The target was a density of 4.46 g/cm³ for Si2GeN4 (Cc), with a tolerance of 0.01 g/cm³, and the setting to find was the biaxial strain in the (001) plane. All runs used PBEsol in VASP 6.6.1. I was limited to runs at -2.25, -1.5, -0.75 and 0 %, so no intermediate settings were tried.

Starting at 0 %, I got 4.32 g/cm³. With the result too low, I used the fact that stretching a crystal usually lowers its density to pick the side of the next step. -1.5 % gave 4.41 g/cm³. From a linear estimate based on the last two runs, the target lay at about -2.33 %. I used -2.25 %, the nearest setting available, and got 4.46 g/cm³. The result was within the tolerance, which ended the search after three runs.